The aim is to find the pressure that brings the volume per atom of In2Pd3PCl (R3m) to 18.1 Å³ within 0.1 Å³. We calculate this with PBEsol in VASP 6.6.1. We compute this quantity only at 0, 2.5, 5 and 7.5 GPa.

The search begins at 0 GPa, which yields 18.6 Å³. With the current value too high, we turn to 5 GPa, because pressure lowers the volume per atom. This run yields 17.6 Å³. The straight line through the two most recent points crosses the target at roughly 2.5 GPa. Running at 2.5 GPa, as close as the settings allow, gives 18.1 Å³. This meets the target: 2.5 GPa gives 18.1 Å³.